This page records a search for the strain along [001] under uniaxial stress at which the density of Nb3Sb (Pm-3n) comes to 9.053 g/cm³, with a tolerance of 0.008 g/cm³. All runs use PBE in VASP. Only the settings -1.6, -0.8, 0, +0.8 and +1.6 % are available for runs.

A first calculation at 0 % yields 8.979 g/cm³. So far the result is too low, and we know that stretching a crystal usually lowers its density. That points to -0.8 % as the next setting. It gives 9.017 g/cm³. Drawing a straight line through the last two results puts the target at roughly -1.56 %. We therefore run at -1.6 %, the closest setting available, and get 9.054 g/cm³. The result lies within the tolerance, which ends the search after three runs.